The question was at which biaxial strain in the (100) plane the volume per atom of Ti3MoSi3Ge (Pmm2) reaches 15.147 Å³, within 0.020 Å³. I answered it with r2SCAN calculations in VASP. For the setting itself, the options are limited to 0, +0.8, +1.6 and +2.4 %.

First I tried 0 % and got 14.784 Å³. With the current value too low, and given that stretching a crystal usually gives it more volume, the sensible next step was +0.8 %. It produced 14.913 Å³. The last two runs, joined by a straight line, point to roughly +2.25 %. I used +2.4 %, the closest available, and it gave 15.152 Å³. That was close enough, so the search ended after three runs.